Selecting from crystals that contain zirconium by band gap

This search looks through 14 crystals that contain zirconium for a band gap of 4.36 eV, within 0.20 eV. I ran HSE03 calculations in VASP 6.6.1 for one candidate after another. Structural relaxation was done separately, with PBEsol, before these runs.

For every candidate, the mean atomic mass was known beforehand. It is listed below.

| candidate | mean atomic mass (u) |
|---|---|
| ZrSiN2O (Cc) | 33 |
| Zr2SiGeTe8 (Pmmm) | 109 |
| ZrTi2Pb3O9 (Pm) | 64 |
| ZrSi4GeO12 (C222) | 26 |
| ZrTiSe4 (I-4m2) | 76 |
| ZrHfO4 (I4_1/a) | 56 |
| ZrSi2O6 (C222) | 27 |
| BaSrZr2O6 (Amm2) | 50 |
| KZr2BiO6 (P4/mmm) | 53 |
| ZrTi2Pb3O9 (Pmm2) | 64 |
| ZrHf5N6 (P-3m1) | 89 |
| BaZrAl2O6 (P2_1/m) | 38 |
| Sr3ZrHfO7 (I4mm) | 54 |
| Zr2HfTiO8 (I-42m) | 45 |

Earlier results for crystals that contain zirconium link the two properties: a higher mean atomic mass mostly means a smaller band gap. I pick the candidate accordingly.

I began with Zr2SiGeTe8, whose band gap I calculated as 0.00 eV. The result is below the target. Next came ZrTi2Pb3O9 (Pmm2), with a lower mean atomic mass of 64 u, which gave 3.11 eV. Linear estimate: mean atomic mass of about 46 u. Nearest remaining candidate: Zr2HfTiO8, 45 u. Result: 4.82 eV. From a straight line through the last two results, the target lies at a mean atomic mass of about 50 u. The run for BaSrZr2O6, the nearest remaining candidate at 50 u, gave 4.51 eV. With this result inside the tolerance, I have found the crystal, after four runs.